To find which of 15 crystals of four elements reaches a formation energy of −1.89 eV/atom, to within 0.10 eV/atom, the candidates go through r2SCAN calculations in the unnamed plane-wave code one at a time.

Each candidate's mean nearest-neighbour distance has been calculated before. The values are as follows.

| candidate | structure | mean nearest-neighbour distance (Å) |
|---|---|---|
| Mg2ZrTiO6 | P4/mmm | 2.07 |
| Hf4BiAsP2 | P-6m2 | 2.64 |
| BaZrTi2O7 | Imma | 2.02 |
| Ba2SrV3O9 | P-3m1 | 2.11 |
| AlGaCu2O4 | R-3m | 1.88 |
| ZrTa2Nb2N5 | R3m | 2.20 |
| Sc2GaB3Sb6 | P3m1 | 2.43 |
| LiMnAsO4 | Pnma | 1.82 |
| Ti2Pt2SiGe | R3m | 2.54 |
| NaLiTeSe | P3m1 | 2.82 |
| CaZrAg2Pb2 | P-62m | 2.94 |
| ZnGaCuIr | I-4m2 | 2.64 |
| YSc4BN6 | P3m1 | 1.98 |
| Zn5Cd2Te6S | R3m | 2.62 |
| HfTiTaN3 | P-3m1 | 2.18 |

Within crystals of four elements, earlier results link a larger mean nearest-neighbour distance to a higher formation energy in most cases. That link steers the choice. The first candidate is CaZrAg2Pb2, with a formation energy of −0.27 eV/atom. The result lies above the target. We move to a crystal with a smaller mean nearest-neighbour distance, Sc2GaB3Sb6 (2.43 Å), and get 0.18 eV/atom. The result for Sc2GaB3Sb6 moved away from the target, against the rule of thumb, so mean nearest-neighbour distance is not all that counts. The search continues. Since the result is too high, the search turns to LiMnAsO4, whose mean nearest-neighbour distance is smaller at 1.82 Å. Its result is −1.86 eV/atom. That is close enough to the target to end the search, after three runs, with this crystal.